## Search of crystals that contain chlorine for a given band gap

Among 12 crystals that contain chlorine, one with a band gap of 2.6 eV, within 0.2 eV, is sought. Candidates are calculated one at a time with PBEsol in FLEUR MaX-R8.1. All calculations use structures relaxed earlier with r2SCAN.

Already known for all candidates is the mean atomic mass:

```
candidate      structure  mean atomic mass (u)
Cs2Sn2IBr4Cl      P4/mmm                 98.52
LiCl           rock salt                 21.20
Li3ICl2           I4/mmm                 36.44
Cs2PbCl6           Fm-3m                 76.19
Cs3ScCl6           Fm-3m                 65.64
CsAgCl2           P4/nmm                 77.92
Cs2SnPbBr2Cl4     I4/mmm                 89.33
Ba2TlPCl2          P-6m2                 96.82
Cs2SnCl6           Fm-3m                 66.36
Cs2GeCl6           Fm-3m                 61.24
K2ICl             P4/mmm                 60.14
Co4AsC2Cl          P-6m2                 46.27
```

The choice is guided by earlier results for crystals that contain chlorine: where the mean atomic mass is higher, the band gap is mostly smaller.

Starting with Cs2SnPbBr2Cl4 gives 1.0 eV. Too low, hence a lower mean atomic mass. Cs2SnCl6, at 66.36 u, gives 2.6 eV. The value falls inside the tolerance, so the search stops with this crystal.